### Finding the share of Rb replaced by K that gives Rb3Bi (Fm-3m) a wanted density

The task: find the share of Rb replaced by K at which Rb3Bi (Fm-3m) has a density of 3.3 g/cm³, to within 0.1 g/cm³. Each run is an r2SCAN calculation in the unnamed plane-wave code. The choice is limited to 0, 33.3, 66.7 and 100 %, the only settings at which runs can be made.

The search begins at 0 %, which gives 4.2 g/cm³. The first result, taken at an end of the range, was too high. That leaves settings on one side only, so we go on with 33.3 %, which yields 4.0 g/cm³. Closer, but not there yet, so the next run goes on to 66.7 %: 3.8 g/cm³. The result moved toward the target but did not reach it. Going further, to 100 %, gives 3.4 g/cm³. That is close enough to 3.3 g/cm³, so we stop.